### Screening crystals of space group C2/m for a chosen volume per atom

The question here is which of 10 crystals of space group C2/m has a volume per atom of 15.47 Å³, within 0.40 Å³. We calculate the volume per atom one candidate at a time with r2SCAN in the unnamed plane-wave code. For every candidate we already know the mean atomic mass, listed below.

```
candidate,mean atomic mass (u)
ZnSnO3,46.4
Sr2Nb2O7,43.0
Y2ScAu3O6,75.8
In2NiAg,99.1
GeSnSeS3,61.1
ZnSiO3,28.3
Ti2SiGe,49.1
TiW2SnS8,65.9
ScCN,23.7
ZnGeO3,37.2
```

For crystals of space group C2/m, earlier results suggest that a higher mean atomic mass mostly goes with a larger volume per atom. That tells us which candidate to try.

We begin with In2NiAg. The calculation gives 19.71 Å³.

Too high. Y2ScAu3O6, whose mean atomic mass is 75.8 u, is lower in mean atomic mass and gives 15.55 Å³.

That settles it: this is the crystal we were looking for, found after two runs.